# Tuning the volume per atom of SiSn (Imm2) by biaxial strain in the (001) plane

Using GFN1-xTB in tblite 0.8.0, we search for the biaxial strain in the (001) plane that gives SiSn (Imm2) a volume per atom of 27.6 Å³, within 0.1 Å³. Only the settings -1.2, 0, +1.2 and +2.4 % were available for the calculations.

Starting with −1.2 %, we get 26.9 Å³.

The value so far is too low. Since stretching a crystal usually gives it more volume, the next setting should lie on the side that corrects this, so we try +1.2 %, which gives 27.3 Å³.

A linear estimate from the last two runs puts the target near +3.0 %, so we run at +2.4 %, the closest setting available, and get 27.6 Å³.

With this result inside the tolerance, we can stop the search.